To find the biaxial strain in the (110) plane that gives Si (diamond) a maximum zone-centre phonon frequency without LO shift of 512.88 cm⁻¹ (within 1.00 cm⁻¹), I ran SIESTA with PBE at several settings. The calculations can only be done at -1.5, -0.75, 0, +0.75 and +1.5 %, so those are the values to pick from.

At -1.5 %, the result was 523.73 cm⁻¹. The value from the first run was too high, and that run already used an extreme setting. So the search can only go one way. -0.75 % comes next and gives 518.62 cm⁻¹. From the last two runs, a linear estimate gives roughly +0.09 %. So I ran 0 %, the nearest setting. That gave 512.99 cm⁻¹. This lies within the tolerance of the target. The search took three runs.